Locating the pressure at which RuO4 (C2/c) attains a target minimum direct gap

The aim is to find the pressure that brings the minimum direct gap of RuO4 (C2/c) to 2.354 eV with a tolerance of 0.010 eV. Calculations are carried out at the r2SCAN+D3(BJ) level in VASP 6.6.1. Runs are available exclusively at 0, 2, 4, 6 and 8 GPa, and no intermediate settings were examined.

Starting at 4 GPa, we obtain 2.485 eV.

The value is too high. Since one run alone does not show which way to proceed, a further run is made at 8 GPa, which yields 2.357 eV. The result agrees with 2.354 eV to within the tolerance, so the search ends here, after two runs in total.